On the biaxial strain in the (0001) plane required for a given density of NbWSe2S2 (P-6m2)

At what biaxial strain in the (0001) plane does the density of NbWSe2S2 (P-6m2) reach 6.960 g/cm³, to within 0.020 g/cm³? This question is addressed here by calculations with PBE+D3(BJ) in VASP. The set of settings at which calculations were possible is limited to -1, 0, +1 and +2 %.

Calculated at 0 %, the value is 7.199 g/cm³.

The search has so far produced a value that is too high. As stretching a crystal usually lowers its density, the next run is made at +2 %, which returns 6.967 g/cm³.

The result is therefore within the tolerance, and the search concludes.